Searching among crystals of space group P6_3mc for a given band gap

The search concerns 12 crystals of space group P6_3mc, and the goal is a band gap of 0.855 eV, within 0.100 eV. With SCAN in GPAW 26.7.0, the candidates are calculated one at a time. Relaxation of the crystal structures had been carried out with PBEsol before the present calculations. As a guide, the known mean atomic mass of each candidate is collected in the table that follows.

```
candidate,mean atomic mass (u)
Ga3SbN2,60
Ga3PN2,45
Ga2InN3,49
SiSn,73
SiC,20
NaSnAs,72
NaSnP,58
TaC,96
TaSn,150
ZnS,49
NbInC2,58
HfSiC2,58
```

In the search that follows, one guide is the trend seen earlier for crystals of space group P6_3mc: where the mean atomic mass is higher, the band gap is mostly smaller.

The search starts with Ga3SbN2. Its band gap is 0.000 eV. Below the target as it is, this result calls for a crystal with a lower mean atomic mass. The choice falls on SiC, with 20 u, which gives 2.590 eV. Being too high, the value points to a higher mean atomic mass. Accordingly, NaSnP (58 u) is calculated next, giving 0.884 eV. This crystal is the one sought, and the search ends after three runs.